### The biaxial strain in the (001) plane at which SiO2 (C222_1) reaches a given minimum direct gap

At what biaxial strain in the (001) plane does the minimum direct gap of SiO2 (C222_1) come to 7.38 eV, within 0.01 eV? This is answered by calculations with HSE06, carried out in the unnamed code. Calculations exist at -1, -0.5, 0, +0.5 and +1 %. Settings in between were not run.

The first setting tried is +1 %, and the result is 7.35 eV. The first run used a setting at one end of the available range, and its value came out too low. Only settings on one side of it remain, so the next run uses +0.5 %. It gives 7.38 eV. This meets the target of 7.38 eV within the tolerance. The search took two runs in total.